Calculations with G0W0@PBE in ABINIT, carried out for one candidate at a time, are used to find which of 8 crystals with the cubic perovskite structure that contain fluorine has a band gap of 6.9 eV within 0.2 eV. Before these calculations, the structures had been relaxed using PBE.

The following table gives the known mean atomic mass of every candidate.

\begin{tabular}{lr}
\hline
candidate & mean atomic mass (u) \\
\hline
RbZnF3 & 41.6 \\
KMgF3 & 24.1 \\
KZnF3 & 32.3 \\
CsHgF3 & 78.1 \\
CsCdF3 & 60.5 \\
CsPbF3 & 79.4 \\
KCdF3 & 41.7 \\
KCaF3 & 27.2 \\
\hline
\end{tabular}

Among crystals with the cubic perovskite structure that contain fluorine, a higher mean atomic mass has in earlier results mostly gone together with a smaller band gap, and the selection follows this relation. Calculated first, KCdF3 has a band gap of 6.1 eV. The value lies below the target. The search therefore moves to KZnF3, with a lower mean atomic mass of 32.3 u, and obtains 7.0 eV. The result matches the target of 6.9 eV within the tolerance, so this is the crystal that was looked for.